This entry searches for the share of Zr replaced by Ti at which ZrC (rock salt) has a density of 4.9 g/cm³, within 0.1 g/cm³. All runs use PBE in Quantum ESPRESSO 7.5. Runs are available only at 0, 33.3, 66.7 and 100 %.

Starting at 33.3 % gives 6.1 g/cm³. That is too high. One run does not show which way to go. A second run is made at 0 %. It gives 6.6 g/cm³. Wrong direction. So the next run is at 100 %, on the other side. Result: 4.9 g/cm³. This meets the target of 4.9 g/cm³. No further runs.